### Locating the biaxial strain in the (0001) plane at which Zn3Be2Se2S3 (R3m) reaches a set volume per atom

We want the biaxial strain in the (0001) plane at which Zn3Be2Se2S3 (R3m) has a volume per atom of 18.39 Å³, to within 0.03 Å³. The runs use PBEsol in VASP. The available settings are -2.25, -1.5, -0.75 and 0 %. There are no runs at any other setting.

First run, at -1.5 %: 17.97 Å³.

We know that stretching a crystal usually gives it more volume. With the current value too low, that points to 0 %, and the run there gives 18.38 Å³.

This lies within the tolerance of the target, and the search is done.